**Adjusting biaxial strain in the (0001) plane to reach a target minimum direct gap in GaSe (P6_3/mmc)**

The aim is to find the biaxial strain in the (0001) plane at which the minimum direct gap of GaSe (P6_3/mmc) reaches 0.310 eV, within 0.060 eV, using PBE+D3(BJ) calculations in VASP. Runs are possible only at the following settings: -2.4, -1.2, 0, +1.2 and +2.4 %.

At 0 %, the first result is 0.838 eV. Since the value is too high and a single run gives no direction, +2.4 % is tried next, with a result of 0.305 eV. Here the result falls within the tolerance around the target 0.310 eV, and the search ends.